Which of 13 crystals of space group Pa-3 had a volume per atom of 24.640 Å³, within 0.700 Å³? To find out, we calculated the volume per atom of one candidate at a time, using SevenNet-0 in SevenNet 0.13.0.

Before starting, we collected the known mean atomic mass of each candidate in a table.

| candidate | mean atomic mass (u) |
|---|---|
| RuTe2 | 118.8 |
| IrO2 | 74.7 |
| CuBr | 71.7 |
| PdTe2 | 120.5 |
| ZnN2O6 | 21.0 |
| PtAs2 | 115.0 |
| MgO2 | 18.8 |
| PdSb2 | 116.6 |
| CaTe2 | 98.4 |
| CoTe2 | 104.7 |
| AlSb | 74.4 |
| PtP2 | 85.7 |
| TaTe2 | 145.4 |

Our choice was guided by earlier results for crystals of space group Pa-3. In those, a higher mean atomic mass had mostly come with a larger volume per atom.

We began with RuTe2 and obtained a volume per atom of 22.563 Å³. The result was below the target. We therefore picked PdTe2, with a higher mean atomic mass of 120.5 u, and got 24.968 Å³. This was the crystal we had been looking for, so the search stopped here.